## Finding the thickness of a film with (001) faces that gives MgO (rock salt) the wanted electron affinity

I looked for the thickness of a film with (001) faces at which MgO (rock salt) has an electron affinity of 1.54 eV, within 0.02 eV. The runs used WC in Quantum ESPRESSO 7.5. The structures were relaxed first, with r2SCAN. These calculations used them as they were. Keep in mind that the settings are limited to 4.2, 6.3, 8.4 and 10.5 Å.

First I tried 6.3 Å. The result was 1.64 eV. The value was too high. With one point I didn't know the direction, so I tried 10.5 Å. That gave 1.50 eV.

The runs at 6.3 Å and 10.5 Å bracket the target. Next was 8.4 Å, in between. That gave 1.55 eV. This lies within the tolerance of the target. The search took three runs.